### On the choice of biaxial strain in the (100) plane for a given band gap of W2Mo2TeSe7 (Cm)

The aim is to find the biaxial strain in the (100) plane at which the band gap of W2Mo2TeSe7 (Cm) reaches 0.92 eV, within 0.02 eV. This is determined by a series of optB88-vdW calculations in SIESTA. Prior to these calculations, all structures were relaxed with r2SCAN+rVV10. Calculations are available only at the following settings: -0.75, 0, +0.75 and +1.5 %.

At +0.75 %, the initial calculation yields 0.77 eV. As the result falls short of the target and its dependence on the setting is not yet known, a second point is taken at 0 %, which gives 0.91 eV. The result lies within the tolerance, so the search is concluded.